Here I determine, with PBEsol calculations in Quantum ESPRESSO 7.5, the share of S replaced by Se at which YS (rock salt) has a longitudinal speed of sound of 5.215 km/s within 0.040 km/s. Runs were possible only at 0, 25, 50 and 75 %, so the answer is limited to these settings.

The run at 0 % comes first and gives 5.829 km/s.

At the extreme setting used first, the computed value is too high. The remaining settings lie on a single side, and 50 % is taken next. It gives 5.192 km/s. With this, the search is done. The result is within the tolerance, and it took two runs.